# Identification of a crystal with a given density of states near the Fermi level among crystals that contain hafnium

This entry searches 12 crystals that contain hafnium for a density of states near the Fermi level of 0.299 states/eV per atom, allowing a deviation of 0.030 states/eV per atom. Each candidate is calculated separately with BLYP in SIESTA 5.4.2. All structures used here were first relaxed with PBEsol.

The following table gives the mean atomic mass of every candidate, which is available beforehand:

| candidate | mean atomic mass (u) |
|---|---|
| HfCoW (Fmmm) | 140 |
| HfTa3NbC5 (I4mm) | 87 |
| HfTi2 (C2/m) | 91 |
| HfNbSi4 (Amm2) | 64 |
| Zr3Hf (P6_3/mmc) | 113 |
| HfTi2N3 (P-3m1) | 53 |
| ZrHfVO6 (P3m1) | 46 |
| Hf2Pd (I4/mmm) | 154 |
| ZrHf2Nb2N5 (R3m) | 70 |
| HfMoN2 (P-6m2) | 76 |
| HfNbO4 (P-4m2) | 56 |
| ZrHfVSe6 (P3m1) | 88 |

Earlier results for crystals that contain hafnium show that those with a higher mean atomic mass mostly have a higher density of states near the Fermi level. This guides the choice of candidates. The first candidate is HfMoN2, for which the density of states near the Fermi level comes out as 0.632 states/eV per atom. Being too high, this result points to a crystal with a lower mean atomic mass. The choice falls on ZrHfVO6 (46 u), which yields 0.304 states/eV per atom. This crystal therefore meets the requirement, and the search ends.